Question: what pressure gives Mg5ZnO6 (Cmmm) a lattice parameter a of 4.254 Å, within 0.003 Å? Runs at several settings with optB88-vdW in CP2K answer it. Possible runs are restricted to the settings 0, 2.5, 5 and 7.5 GPa.

The first run, at 0 GPa, gives 4.276 Å.

The value so far is too high. Since pressure usually shortens the lattice parameters, the next setting should lie on the side that corrects this, so the next run uses 2.5 GPa. It gives 4.254 Å. That is within tolerance: 2.5 GPa gives 4.254 Å, after two runs in all.